For 11 films with (010) faces, the question is which one has an ionisation energy of 7.53 eV, give or take 0.10 eV. The ionisation energy of each candidate is calculated in turn with PBE in VASP. For the crystal structures, a prior relaxation with PBEsol was used. The table below lists the band gap of each candidate, taken from earlier calculations.

| candidate | crystal structure | film | band gap (eV) |
|---|---|---|---|
| HfTiO4(010) | P2_12_12 | 5.1 Å | 2.99 |
| TaAlO4(010) | Pbcn | 5.6 Å | 4.52 |
| Si2CN4(010) | P2_1/m | 5.5 Å | 2.38 |
| Ge3Sn3Te3SeS2(010) | Cm | 6.2 Å | 0.47 |
| ZnCdSe2(010) | Cm | 8.3 Å | 1.81 |
| CdPbO2(010) | P2_1/m | 4.0 Å | 2.24 |
| Si2Ge3Sn(010) | Imm2 | 12.1 Å, H-capped | 0.61 |
| ScInN2(010) | Pna2_1 | 10.6 Å | 1.66 |
| Si4GeC(010) | Imm2 | 3.6 Å | 0.19 |
| CdSbS2Br(010) | C2/m | 7.8 Å | 1.86 |
| Ge2SnC3(010) | Imm2 | 20.0 Å, H-capped | 1.54 |

Earlier results for films with (010) faces show that those with a larger band gap mostly have a higher ionisation energy. This guides the choice of candidates.

First in line is Ge3Sn3Te3SeS2(010), with an ionisation energy of 4.46 eV. That is too low, so a crystal with a larger band gap comes next: TaAlO4(010), with 4.52 eV. It gives 7.50 eV. TaAlO4(010) meets the target with 7.50 eV, close enough to 7.53 eV, after two runs.